Finding the biaxial strain in the (111) plane that sets the volume per atom of Cr4AlCuS8 (F-43m)

The aim is to find the biaxial strain in the (111) plane at which Cr4AlCuS8 (F-43m) has a volume per atom of 17.38 Å³ within 0.02 Å³, using MACE-MPA-0 calculations in MACE 0.3.16. Runs are available only at -1, -0.5, 0, +0.5 and +1 %.

The search starts at 0 %, where the value is 17.61 Å³.

The last result is too high. Given that stretching a crystal usually gives it more volume, the search continues with -0.5 %. The result there is 17.50 Å³.

A straight line through the last two runs reaches the target at about -1.05 %. The nearest available setting, -1 %, gives 17.39 Å³.

This meets the target of 17.38 Å³ within the allowed deviation. No further runs are needed.

All runs are collected in the following table, in the order of calculation.

| strain (%) | volume per atom (Å³) |
|---|---|
| 0 | 17.61 |
| -0.5 | 17.50 |
| -1 | 17.39 |